Here the goal is a formation energy of −3.283 eV/atom, to within 0.100 eV/atom, and the candidates are 9 crystals that contain titanium. Using r2SCAN in VASP, we calculate them one at a time.

The table below collects the mean nearest-neighbour distance of each candidate, taken from earlier calculations.

```
candidate  structure  mean nearest-neighbour distance (Å)
BaSc2TiO6        R32                               1.9834
Ti2CuRu         P4mm                               2.5799
TiAlPt      P6_3/mmc                               2.6031
Ti3Nb3C4       P-3m1                               2.1357
TiWSi2Ge2       P4mm                               2.6672
BaTi2SnO6     P4/mmm                               2.1304
K2TiCl6       P2_1/c                               2.5398
TiWN              Cm                               2.0769
Ti2TaRu4W     P4/mmm                               2.6870
```

Among crystals that contain titanium, a larger mean nearest-neighbour distance has mostly gone together with a higher formation energy in earlier results. That helps decide which candidate to try. Our first calculation, for Ti3Nb3C4, gives −0.662 eV/atom. The value lies above the target. A crystal with a smaller mean nearest-neighbour distance should help, so TiWN (2.0769 Å) is next, giving −0.948 eV/atom. The result is above the target, so we turn to a crystal with a smaller mean nearest-neighbour distance, namely BaSc2TiO6 (1.9834 Å), which gives −3.347 eV/atom. So this is the crystal we set out to find, and it took three runs to get there.